Which of 10 crystals that contain strontium has a basal-plane phonon-limited electron mobility at 300 K of 73 cm²/(V s), within 6 cm²/(V s)? The basal-plane phonon-limited electron mobility at 300 K is calculated for one candidate at a time. The calculations use r2SCAN in VASP. Mobilities combine HSE06 bands (VASP) with GGA electron–phonon couplings (Quantum ESPRESSO). The band gap of every candidate is known from earlier calculations. Here they are.

| candidate | band gap (eV) |
|---|---|
| SrAg2S2 (P-3m1) | 1.24 |
| Sr2TeSe (R-3m) | 2.18 |
| SrPbTe2 (R-3m) | 1.97 |
| Sr2TeS (R-3m) | 2.05 |
| SrCa2S3 (P-3m1) | 2.81 |
| SrSbH (R3m) | 0.61 |
| SrZn2As2 (P-3m1) | 0.71 |
| SrZn2P2 (P-3m1) | 1.09 |
| Sr2SeS (P4/mmm) | 2.76 |
| Sr2CaTe3 (P-3m1) | 2.07 |

Among crystals that contain strontium, a larger band gap mostly goes with a lower basal-plane phonon-limited electron mobility at 300 K. Earlier results show this. We use it to pick the next candidate.

1. First comes SrPbTe2. Its result is 198 cm²/(V s).
2. The result is above the target. A crystal with a larger band gap is needed. SrCa2S3 has a band gap of 2.81 eV, and it gives 65 cm²/(V s).
3. A linear estimate from the last two results gives a band gap of about 2.76 eV. Sr2SeS is nearest among those left. Its band gap is 2.76 eV, and it gives 49 cm²/(V s).
4. Sr2SeS shows the limits of the guide. Its result is further from the target. The band gap does not explain everything. The search goes on. Since the result is below the target, the next candidate should have a smaller band gap. We choose Sr2TeSe (2.18 eV), which gives 57 cm²/(V s).
5. This lies below the target. A smaller band gap should help. Sr2CaTe3 is taken next, with a band gap of 2.07 eV. The result is 70 cm²/(V s).

This is the crystal we were looking for.